**Target density: candidates from crystals of four elements**

We are looking for a crystal with a density of 2.663 g/cm³, give or take 0.200 g/cm³, among 14 crystals of four elements. Each candidate is calculated in turn with PBE, using SIESTA.

Each candidate's mean atomic mass is already on hand and is given in the table below.

```
candidate   structure  mean atomic mass (u)
AlGaIn6N8          Pm                  56.1
SrCaCr2Bi4       P4mm                 133.5
Ba2TiMoO6       Fm-3m                  51.4
LiScBr2N2      P2_1/c                  40.0
LuYAl2O6       P4/mmm                  41.4
NaCNO             R3m                  16.3
PdPtBiI          P3m1                 159.3
Ga2In2SiO8       C2/m                  40.4
MnTl2CoI6       P-3m1                 128.4
TiTaSiC           R3m                  67.2
Zn5TeSe3S        Imm2                  72.3
Ba2TiPbO6      P4/mmm                  62.6
Ca2Li2SbAs       P4mm                  48.5
BaSr2Ta3O9     P4/mmm                  66.6
```

For crystals of four elements, earlier data show a higher density mostly accompanying a higher mean atomic mass. That trend informs which candidate comes next.

First up is AlGaIn6N8, which gives 6.170 g/cm³. As the result is above the target, the next candidate should have a lower mean atomic mass. LiScBr2N2, at 40.0 u, comes out at 2.774 g/cm³. This crystal meets the target of 2.663 g/cm³, so no further candidates need checking.